# Search over biaxial strain in the (010) plane for a given mean nearest-neighbour distance of Na2CaSnO4 (C2/m)

The question is which biaxial strain in the (010) plane brings the mean nearest-neighbour distance of Na2CaSnO4 (C2/m) to 2.2056 Å, with a tolerance of 0.0010 Å. It is answered with PET-OMAD-S calculations in UPET 0.3.1. Results can be obtained for -1.6, -0.8, 0, +0.8 and +1.6 %, and for no setting in between or beyond.

Starting at 0 %, the result is 2.1966 Å. The value so far is too low. Since stretching a crystal usually moves its atoms apart, the next setting is +1.6 %, which gives 2.2062 Å. The value falls inside the tolerance, which ends the search.